The question here is simple: which strain along [001] under uniaxial stress gives YNbCoAu (Amm2) a mean nearest-neighbour distance of 2.6935 Å, to within 0.0004 Å? We answer it step by step with SevenNet-l3i5 calculations in SevenNet. Each calculation has to use one of the settings listed here: -1.5, -0.75, 0, +0.75 and +1.5 %.

At -0.75 %, the first run comes out at 2.6949 Å. That is too high, and a single run cannot tell us which way to go, so we make a second run at +0.75 %. It gives 2.6908 Å. A linear estimate from the last two runs points to about -0.24 %. The nearest setting we can use is 0 %, and it gives 2.6935 Å. The result is close enough to the target value of 2.6935 Å, so no further runs are needed.